To find the share of Zn replaced by Mg at which Zn2GeSnN4 (Pc) attains a formation energy of −0.4665 eV/atom, within 0.0200 eV/atom, we performed a series of PBE calculations with VASP 6.6.1. Since runs are possible only at 0, 25, 50, 75 and 100 %, the answer is restricted to these values.

Starting at 50 %, we obtain −0.2550 eV/atom. As this exceeds the target and the direction of the dependence was not yet known, we made a second run at 0 % and obtained −0.0527 eV/atom. The value moved away from the target with the last step, so a run on the opposite side, at 75 %, was carried out and gives −0.3575 eV/atom. The last step moved the value in the right direction but not far enough, so we continued to 100 %, which gives −0.4546 eV/atom. This value lies within the tolerance, so the search was complete after four runs.